**Which of the crystals of space group R3m has the wanted band gap**

Which of these 12 crystals of space group R3m reaches a band gap of 0.7 eV? A miss of up to 0.1 eV is allowed. We compute the band gap of one candidate after another, using B3LYP in VASP. The structures were relaxed beforehand with PBEsol.

The mean atomic mass is already known for every candidate. It is listed below.

\begin{tabular}{lr}
\hline
candidate & mean atomic mass (u) \\
\hline
Ag2IBr & 105.6 \\
SrTiO3 & 36.7 \\
PbTiO3 & 60.6 \\
GePbTeSe & 121.6 \\
Al3InP4 & 40.0 \\
CsMnCl3 & 58.8 \\
SrHfO3 & 62.8 \\
Au2IBr & 150.2 \\
AlInAs2 & 72.9 \\
MgTiO3 & 24.0 \\
AlGaIn2N4 & 47.8 \\
Mg3ScAlO6 & 21.9 \\
\hline
\end{tabular}

For crystals of space group R3m, earlier results link mean atomic mass and band gap. Where the mean atomic mass is higher, the band gap is mostly smaller. That steers the search.

Our first choice is SrTiO3. The calculation gives 3.7 eV. Too high. The next candidate should have a higher mean atomic mass. We take Ag2IBr (105.6 u), which gives 2.5 eV. A higher mean atomic mass should bring the value down. So we try Au2IBr, at 150.2 u. The result is 0.7 eV. That is the crystal we wanted. It took three runs.